## Selecting a crystal with a target minimum direct gap from crystals that contain selenium

The question addressed here is which of 12 crystals that contain selenium has a minimum direct gap of 1.42 eV, within 0.09 eV. The minimum direct gap is calculated with r2SCAN in GPAW 26.7.0 for one candidate at a time.

The mean atomic mass of each candidate is already known and is listed in the table below.

```
candidate    structure  mean atomic mass (u)
Mg3Cd3SeS5        P3m1                  54.1
GaAgSe2          I-42d                  83.9
Pb4Te2SeS         P3m1                 149.4
HfSe2           Pca2_1                 112.1
Ge3Sn2Se4S          Cm                  80.3
SnSeS       I2_12_12_1                  76.6
ScTlSe2         I4/mcm                 101.8
Cd8TeSe3S4        P3m1                  87.0
ZrHfSeO3          Pmm2                  66.1
SrSe2C2N2         C2/c                  42.5
Mg2TeSe            R3m                  63.8
K5NaSe3          P-62m                  50.6
```

For crystals that contain selenium, earlier results indicate that a higher mean atomic mass mostly comes with a smaller minimum direct gap. This relation is used to direct the search.

Starting with SrSe2C2N2, the calculation gives a minimum direct gap of 3.79 eV. Since this is too high, a crystal with a higher mean atomic mass is taken next: ScTlSe2, with a mean atomic mass of 101.8 u, which gives 1.60 eV. A linear estimate from the two latest results gives a mean atomic mass of about 106.7 u for the target, and HfSe2, which at 112.1 u comes nearest among the remaining crystals, gives 1.45 eV. This crystal is therefore the one that was sought, and the search ends here.